The task is to find which of 8 crystals that contain hafnium has a formation energy of -2.85 eV/atom, give or take 0.09 eV/atom. Each candidate is calculated in turn with PBEsol, using GPAW.

Previous calculations have established the mean nearest-neighbour distance of every candidate. These values are collected in the following table.

| candidate | structure | mean nearest-neighbour distance (Å) |
|---|---|---|
| Sr4ZrHf2TiO12 | P4/m | 2.1338 |
| HfNbN2 | Pmm2 | 2.2295 |
| Hf2TaSi2Ge4 | C222 | 2.6561 |
| ZrHfSiGe | P4/mmm | 2.6792 |
| ZrHf2NbN4 | I-4m2 | 2.2264 |
| RbHfAgTe3 | P2_1/m | 2.9316 |
| HfSi3O8 | Fmm2 | 1.6505 |
| ZrHf2GeO8 | P2/m | 2.0032 |

In earlier results for crystals that contain hafnium, the mean nearest-neighbour distance and the formation energy have mostly risen together, so that a larger mean nearest-neighbour distance meant a higher formation energy. The search follows this trend.

1. For HfNbN2, tried first, the formation energy is -1.41 eV/atom.
2. Too high, so we move to a smaller mean nearest-neighbour distance. The choice is HfSi3O8, whose mean nearest-neighbour distance is 1.6505 Å, and its result is -2.85 eV/atom.

The value now falls within the accepted range around the target, so this is the crystal the search was after.